**Screening crystals of space group Fm-3m for a target bulk modulus**

The question addressed is which of 13 crystals of space group Fm-3m reaches a bulk modulus of 16 GPa, within 3 GPa. The bulk modulus is obtained candidate by candidate from PET-OMat-S+D3(BJ) calculations in UPET 0.3.1.

The mean nearest-neighbour distance of each candidate is known from earlier calculations and is listed below.

```
candidate   mean nearest-neighbour distance (Å)
Cs2NaAlCl6                                 2.65
K2GaAgF6                                   2.19
Cs2NaYCl6                                  2.87
Cs2NaInCl6                                 2.80
K2InAgF6                                   2.33
Sr6GeO8                                    2.28
Ca6SbAsN2                                  2.58
Sr2VGaO6                                   2.07
Ba6GeO8                                    2.39
RbKMn2F6                                   2.31
K2SnBr6                                    2.87
Rb2SnBr6                                   2.89
Cs2SnBr6                                   2.92
```

Earlier results for crystals of space group Fm-3m show that those with a larger mean nearest-neighbour distance mostly have a lower bulk modulus. This guides the choice of candidates.

The first candidate is K2GaAgF6, with a calculated bulk modulus of 51 GPa. This is too high, so a crystal with a larger mean nearest-neighbour distance is taken next. The choice is Ba6GeO8, with a mean nearest-neighbour distance of 2.39 Å, and it gives 76 GPa. Against the expected tendency, Ba6GeO8 gives a value further from the target. This shows that the mean nearest-neighbour distance alone does not determine the outcome, and the search proceeds. As the result exceeds the target, the next candidate should have a larger mean nearest-neighbour distance. Cs2NaInCl6, at 2.80 Å, is chosen and yields 22 GPa. Since the result is too high, the search moves to a larger mean nearest-neighbour distance. The candidate Cs2NaYCl6, whose mean nearest-neighbour distance is 2.87 Å, gives 20 GPa. The value is above the target. A larger mean nearest-neighbour distance is therefore sought, and Rb2SnBr6 (2.89 Å) is calculated next, giving 15 GPa. The search among the crystals is therefore complete, with this crystal meeting the target of 16 GPa.